For TiSnS4 (P-3m1), the volume per atom depends on the biaxial strain in the (0001) plane. Runs with SevenNet-0+D3(BJ) in SevenNet are used to find where it equals 20.117 Å³, within 0.040 Å³. Runs are possible at -1.6, -0.8, 0, +0.8 and +1.6 % and at no other setting.

At 0 %, the calculation yields 20.239 Å³.
The value so far is too high. It is known that stretching a crystal usually gives it more volume. The next setting is therefore -0.8 %, on the side this points to. It gives 20.041 Å³.
The search ends without a setting that meets the tolerance. The target of 20.117 Å³ is bracketed by the results for -0.8 % and 0 %, which are neighbours. Of these, -0.8 % comes closest, with 20.041 Å³. Between the two results, a straight line meets the target near -0.49 %.